# HfSiSnO6 (P2) with the biaxial strain in the (001) plane varied to match a required minimum direct gap

Task: find the biaxial strain in the (001) plane that gave HfSiSnO6 (P2) a minimum direct gap of 3.36 eV, to within 0.01 eV. The calculations were done with PBEsol in SIESTA. The available settings were -2, -1, 0, +1 and +2 %, and no calculations were made between or beyond them.

The first run, at 0 %, gave 3.32 eV. Too low, but one run alone did not reveal which way to move. A run at +1 % followed and gave 3.26 eV. From the last two runs, a linear estimate put the target at about -0.7 %. The nearest setting we could use was -1 %. It gave 3.37 eV. With the result inside the tolerance around the target of 3.36 eV, the search finished after three runs.